## Looking for the right volume per atom among crystals that contain rhenium

The search here runs through 13 crystals that contain rhenium, looking for a volume per atom of 13.3 Å³ within 0.3 Å³. Each candidate is calculated in turn with r2SCAN, using the unnamed plane-wave code. The mean atomic mass of every candidate is already known and is listed below.

```
candidate    structure  mean atomic mass (u)
Fe7RhRe4Si4      P-43m                  84.4
CrRe2MoO12      I4/mmm                  44.5
Re3MoO12        P4/mmm                  52.9
Y2AlRe2Sb         Amm2                 116.5
Ga2Re         P6_3/mmc                 108.6
AgAuRe2O8          I-4                  67.1
Re3Sn            Pm-3n                 169.3
CdRe3Ge2        P6/mmm                 136.0
MnHg2ReO6        Fm-3m                  73.8
Fe3Re         P6_3/mmc                  88.4
LaZn2Re         P4/mmm                 114.0
ReW          CsCl type                 185.0
Re3P             I-42m                 147.4
```

A useful pattern holds for crystals that contain rhenium in earlier results: a higher mean atomic mass mostly comes with a larger volume per atom.

1. The search starts with Y2AlRe2Sb, which gives 21.0 Å³.
2. Above the target, then. Next in line is CrRe2MoO12, chosen for its lower mean atomic mass of 44.5 u, and it gives 12.9 Å³.
3. A linear estimate aims at a mean atomic mass of about 48.1 u, and Re3MoO12, at 52.9 u, is the nearest candidate remaining. It gives 13.2 Å³.

This is the crystal the search was looking for, found after three runs.